Goal: a Young's modulus of 154.2 GPa, within 20.0 GPa, among 15 elemental crystals. Method PBEsol, program GPAW, one crystal per run. Earlier calculations give the following mean nearest-neighbour distance for the candidates.

| candidate | structure | mean nearest-neighbour distance (Å) |
|---|---|---|
| Ir | fcc | 2.71 |
| Mg | P6_3/mmc | 3.15 |
| W | bcc | 2.73 |
| Na | hcp | 3.68 |
| Ru | hcp | 2.63 |
| Si | P6_3/mmc | 2.35 |
| Sr | bcc | 4.05 |
| Ba | bcc | 4.23 |
| Co | Fd-3m | 2.40 |
| Tl | hcp | 3.37 |
| Ca | P6_3/mmc | 3.85 |
| Ge | Pm-3m | 2.67 |
| Te | P3_221 | 2.90 |
| Cu | fcc | 2.53 |
| C | R-3 | 1.49 |

Earlier results for elemental crystals show that a larger mean nearest-neighbour distance mostly goes with a lower Young's modulus. This guides the choice of candidates here.

1. Began with Mg, which gives 48.2 GPa.
2. This is too low, so the next candidate has a smaller mean nearest-neighbour distance: Te, with 2.90 Å. It gives 59.6 GPa.
3. To bring the result up, Ge is calculated next, with a smaller mean nearest-neighbour distance of 2.67 Å. It gives 70.2 GPa.
4. Below target, so smaller mean nearest-neighbour distance next: Co, mean nearest-neighbour distance 2.40 Å, gives 260.0 GPa.
5. Linear estimate puts the mean nearest-neighbour distance at about 2.55 Å, so Cu (2.53 Å) is next. It gives 159.1 GPa.

Accepted as the crystal looked for. Total: five runs.